To find the pressure at which InCu (R-3m) has a mean nearest-neighbour distance of 2.6384 Å (within 0.0060 Å), I ran a series of PET-MAD-S 1.6 calculations with UPET. Runs are only possible at 0, 5, 10, 15 and 20 GPa, so the answer has to come from one of those settings.

The search begins at 0 GPa, which gives 2.7370 Å. The value so far is too high, and since pressure usually brings the atoms closer together, the next setting to try is 10 GPa, which gives 2.6648 Å. Drawing a straight line through the two most recent points puts the target near 13.7 GPa, so the next run is at 15 GPa, the closest setting available, and it yields 2.6384 Å. That meets the target within the tolerance, so we can stop here.